The target is a uniaxial stress of -4.11 GPa for La2LuAlO6 (C2/m), within 0.40 GPa. The setting to vary is strain along [001] under uniaxial stress. Each run uses PBE+D3 in CP2K. The settings at which a calculation may be performed are restricted to -1.6, -0.8, +0.8 and +1.6 %.

The search begins at +0.8 %. There the value is 2.05 GPa. So far the result was too high. It is known that more stretching needs more tensile stress. That pointed to -0.8 % as the next setting. The run gave -2.05 GPa.

A linear estimate puts the target near -1.60 %. The nearest setting available is -1.6 %. There the result is -4.09 GPa. This result is within the tolerance. In total the search used three runs.